The task is to find the thickness of a film with (100) faces at which VO2 (P4_2/mnm) has a work function of 5.34 eV, to within 0.01 eV. Each run uses PBE in SIESTA. Runs can only be done at 4.5, 6.8, 9.1 and 11.3 Å. Nothing in between is available.

The first run, at 11.3 Å, gives 5.63 eV. With the first run at an extreme setting giving too high a value, there was only one way to go, and 6.8 Å was run next, giving 5.59 eV. The last step went the right way but not far enough, so the next run is at 4.5 Å. It gives 5.33 eV. This meets the tolerance, which ends the search after three runs.